Calculations with PBE, performed with VASP, are used to establish at which biaxial strain in the (001) plane the birefringence of SiO2 (rutile) comes to 0.0587 within 0.0020. The settings open to calculation are restricted to -3, -1.5, 0, +1.5 and +3 %.

A value of 0.0350 results from the first run, at +1.5 %. Because the value is too low and the direction of the required change is not yet known, a second calculation is performed at +3 %. The result is 0.0235. If the last two runs are joined by a straight line, the target is reached at about −1.6 %. The nearest setting that can be used is −1.5 %, where the value is 0.0586. The target is thus met at −1.5 %, with 0.0586, after three runs.